Target: a surface energy of 0.77 J/m², within 0.06 J/m². Candidates: 10 films with (11-20) faces. Method: PBE in the unnamed code, one candidate per run.

Earlier calculations provide these mean nearest-neighbour distances for the candidates:

```
candidate,crystal structure,film,mean nearest-neighbour distance (Å)
AlInCu2O4(11-20),P-3m1,6.2 Å,1.8670
ZnCd3Te2Se2(11-20),P3m1,11.1 Å,2.6391
MgZn3O4(11-20),R-3m,4.6 Å,2.0266
Na6BiSb(11-20),P-6m2,8.1 Å,3.1006
RuBiO3(11-20),R3c,8.7 Å,2.0567
Ba2N(11-20),R-3m,10.1 Å,2.5374
Sb(11-20),R-3m,10.9 Å,2.8484
VSiC2(11-20),P3m1,4.7 Å,1.8524
Ga3InSb2As2(11-20),P3m1,8.6 Å,2.5533
CdHgS2(11-20),P3m1,4.2 Å,2.4716
```

Within films with (11-20) faces, earlier results indicate that the surface energy is mostly lower where the mean nearest-neighbour distance is larger. This guides which candidate comes next.

For VSiC2(11-20), the first candidate, the surface energy comes out as 2.19 J/m². This is too high, so the next candidate has a larger mean nearest-neighbour distance: ZnCd3Te2Se2(11-20), at 2.6391 Å. It gives 0.10 J/m². Drawing a straight line through the two latest points gives a mean nearest-neighbour distance near 2.3869 Å, so CdHgS2(11-20) (2.4716 Å) is next. It gives 0.18 J/m². The value falls short of the target, which points to a smaller mean nearest-neighbour distance. RuBiO3(11-20), with 2.0567 Å, gives 0.80 J/m². The search ends here. This crystal meets the target of 0.77 J/m².